## A search over crystals of four elements for a given bulk modulus

Which of these 16 crystals of four elements has a bulk modulus of 149.28 GPa, within 9.00 GPa? To find out, I calculate the bulk modulus for one candidate at a time with PET-OMat-S in UPET. From earlier calculations, the volume per atom of each candidate is already known. Here they are:

| candidate | volume per atom (Å³) |
|---|---|
| Fe2CoPdB4 (Pm) | 8.55 |
| Mg3Zn2CdTe6 (P3m1) | 33.18 |
| FeCuAuPt (Pmm2) | 14.49 |
| Al3In2BN6 (P1) | 11.13 |
| ScGeSbS4 (Cmme) | 22.22 |
| WMoSi2Ge2 (I4_1md) | 14.49 |
| Na3SrYSe4 (P-43m) | 32.93 |
| Sc3Al3Ga2Ir (P-62m) | 17.83 |
| MnZn2Cd3O6 (Cm) | 14.89 |
| TaWCN (P4/mmm) | 10.74 |
| Li2La2GaIn11 (Fmm2) | 25.22 |
| ZrCo2SnH6 (Amm2) | 8.73 |
| Cd2HgSeS2 (Imm2) | 27.63 |
| Hf3Nb2Mo3N8 (Pm) | 11.13 |
| FeCoSiGe (P4mm) | 11.54 |
| HfTa2VO8 (C222) | 13.48 |

In earlier results for crystals of four elements, the ones with a larger volume per atom were mostly the ones whose bulk modulus was lower, and that guided the order of the search. The first candidate was Fe2CoPdB4, with a bulk modulus of 249.16 GPa. Since the result is above the target, I moved to a larger volume per atom and took MnZn2Cd3O6 (14.89 Å³), which gave 103.60 GPa. A linear estimate from the last two results points to a volume per atom of about 12.90 Å³. I took HfTa2VO8, the nearest of those left with 13.48 Å³, and got 153.28 GPa. That matches the target of 149.28 GPa within the tolerance, so this is the crystal I was looking for. It took three runs to find it.